Tuning the density of Mn6PtRuN2 (P4/mmm) by biaxial strain in the (001) plane

Target: a density of 9.78 g/cm³ for Mn6PtRuN2 (P4/mmm), within 0.02 g/cm³. The setting varied is biaxial strain in the (001) plane, and the density is calculated with MACE-MPA-0 using MACE. Runs are available only at -1.5, -0.75, 0, +0.75 and +1.5 %.

Starting at 0 % yields 9.69 g/cm³. The value so far is too low. Since stretching a crystal usually lowers its density, the next run moves to -0.75 %, which gives 9.79 g/cm³.

Since this is within tolerance, the search ends after two runs. For reference, interpolation gives about -0.675 % as the setting for exactly 9.78 g/cm³.